For PtSe2 (CdI2 type), the strain along [1-100] under uniaxial stress is sought at which the transverse strain comes to 0.5 % within 0.1 %. The runs use LDA in SIESTA. Calculations are available only at the following settings: -2.4, -1.2, +1.2 and +2.4 %.

At +2.4 %, the first run yields -1.0 %.

Because a crystal that is stretched in one direction usually shrinks across it and the value so far is too low, -1.2 % is the setting to try next. It gives 0.5 %.

The result meets the target of 0.5 % within the tolerance, so no further run is needed. The search took two runs.